## Crystals of space group Pnma that contain selenium: picking a crystal by its minimum direct gap

Which of 8 crystals of space group Pnma that contain selenium has a minimum direct gap of 0.92 eV, within 0.02 eV? You calculate the minimum direct gap for one candidate at a time with PBE+D3(BJ) in GPAW 26.7.0.

For each candidate you already know the mean atomic mass, as listed here.

| candidate | mean atomic mass (u) |
|---|---|
| Bi2Se3 | 131.0 |
| As2Se3 | 77.4 |
| WTeSe | 130.1 |
| BiSeCl | 107.8 |
| P2Se3 | 59.8 |
| In2Se3 | 93.3 |
| SbSeI | 109.2 |
| BiSbSe3 | 113.5 |

Past results for crystals of space group Pnma that contain selenium guide the search. In these crystals a higher mean atomic mass mostly means a larger minimum direct gap.

The search begins with BiSbSe3. The calculation yields a minimum direct gap of 0.83 eV. That is too low, so the next candidate has a higher mean atomic mass: WTeSe, with 130.1 u. It gives 0.91 eV. That matches the target of 0.92 eV, and the search ends after two runs.